Among 13 crystals that contain lead, a crystal is sought whose elastic constant C44 is 54.0 GPa ± 3.0 GPa. Candidates are calculated one by one with SevenNet-l3i5 in SevenNet.

Known volume per atom of the candidates (earlier calculations):

| candidate | structure | volume per atom (Å³) |
|---|---|---|
| SiGePbC | R3m | 18.638 |
| Ba2HfPbO6 | I4/m | 15.592 |
| SrHf2PbO6 | Fm-3m | 14.287 |
| TiSnPb2O6 | Fm-3m | 13.309 |
| HfTiPb2O6 | P4/mmm | 13.425 |
| ZrNbPb2O6 | P4/mmm | 14.472 |
| Sr2HfPbO6 | P4/mmm | 14.925 |
| Zr2SnPbO6 | P4/mmm | 14.849 |
| PbTiO3 | cubic perovskite | 12.524 |
| GeSnPbC | P3m1 | 22.801 |
| HgPbTe2 | P3m1 | 42.415 |
| CsPbIF2 | P4/mmm | 33.042 |
| MgCdPb2N4 | I-4 | 16.589 |

The choice is guided by earlier results for crystals that contain lead, in which a larger volume per atom was mostly accompanied by a lower elastic constant C44. The first run, on HfTiPb2O6, yields 75.5 GPa. The value is above the target, which calls for a larger volume per atom. MgCdPb2N4, at 16.589 Å³, gives 47.8 GPa. A straight line through the last two results puts the target at a volume per atom of about 15.881 Å³. Of the crystals left, Ba2HfPbO6 comes nearest, with 15.592 Å³, and gives 6.9 GPa. For Ba2HfPbO6 the value departs from the target against the expected trend. Factors other than the volume per atom evidently contribute, and the search proceeds. Since the value lies below the target, SrHf2PbO6 is chosen for its smaller volume per atom of 14.287 Å³. It yields 72.2 GPa. Too high. Next: Sr2HfPbO6, with a larger volume per atom (14.925 Å³). Result: 56.0 GPa. This is the crystal sought. The search is complete after five runs.